Finding the strain along [001] under uniaxial stress that gives ScTaO4 (P2/c) the density we want

For ScTaO4 (P2/c), we look for the strain along [001] under uniaxial stress that brings the density to 6.74 g/cm³, within 0.01 g/cm³. Each run uses PBE in VASP. We can only run calculations at -1.5, 0, +1.5 and +3 %, so those are the settings we have to work with.

At 0 %, our first calculation gives 6.70 g/cm³. Right now we are too low. Here the physics helps: stretching a crystal usually lowers its density. That points us to −1.5 %, which gives 6.74 g/cm³. That falls inside the tolerance around the target, and we are done after two runs.